Finding the pressure that gives Cu2Te (antifluorite) the wanted maximum zone-centre phonon frequency without LO shift

This section looks for the pressure that brings the maximum zone-centre phonon frequency without LO shift of Cu2Te (antifluorite) to 160.49 cm⁻¹ within 3.00 cm⁻¹. Each run is a PET-OMat-S calculation in UPET 0.3.1. The available settings are 0, 3, 6 and 9 GPa. Nothing in between can be computed.

The first setting is 0 GPa, which gives 108.80 cm⁻¹. The first run, at the outermost setting, gave a value that is too low. With that, the search can only move in one direction. Next comes 3 GPa, with a result of 127.67 cm⁻¹. A linear estimate from the last two runs points to about 8.2 GPa. We take 9 GPa, the closest available setting, and get 159.35 cm⁻¹. This value is close enough to the target, and we stop after three runs.